Which biaxial strain in the (110) plane gives Sr2ZrHfO6 (I4/m) an in-plane stress of -13.48 GPa, within 1.00 GPa? Runs with PBEsol in Quantum ESPRESSO 7.5 settle the question. Calculations are available only at the following settings: -3, -1.5, +1.5 and +3 %.

At +3 %, the first run yields 10.12 GPa.
The value so far is too high. Since more stretching needs more tensile stress, the next run uses +1.5 %, which gives 5.40 GPa.
The last two runs, joined by a straight line, meet the target at about -4.5 %. The run at -3 %, the nearest available, gives -13.00 GPa.
The result meets the target of -13.48 GPa within the tolerance, so no further run is needed. The search took three runs.